**Search over biaxial strain in the (001) plane for a given volume per atom in MnO2 (P4_2nm)**

The aim is to find the biaxial strain in the (001) plane at which the volume per atom of MnO2 (P4_2nm) comes to 9.358 Å³, within 0.030 Å³, using PET-OMat-S+D3(BJ) calculations in UPET. The accessible settings are limited to -2, -1, 0, +1 and +2 %, and no intermediate values can be run.

A first run at 0 % yields 9.625 Å³. At this stage the value is too high. Given that stretching a crystal usually gives it more volume, -2 % is the setting to try next, and it gives 9.376 Å³. That result lies within the tolerance, so the search stops here after two runs.